**Adjusting the thickness of a hydrogen-capped film with (110) faces until SiC (zinc blende) has the required electron affinity**

I looked for the thickness of a hydrogen-capped film with (110) faces at which the electron affinity of SiC (zinc blende) hits 3.28 eV (tolerance 0.04 eV), using LDA in GPAW. The crystal structures used here were relaxed with PBE first. Runs are only available at 4.6, 9.3, 13.9 and 18.6 Å.

I started at 13.9 Å and got 3.60 eV. That is too high, and one run doesn't tell which way to go, so I tried 4.6 Å: 2.81 eV. With the target between the runs at 4.6 Å and 13.9 Å, the next run is at 9.3 Å, giving 3.28 eV. This is within the tolerance, and the search is done.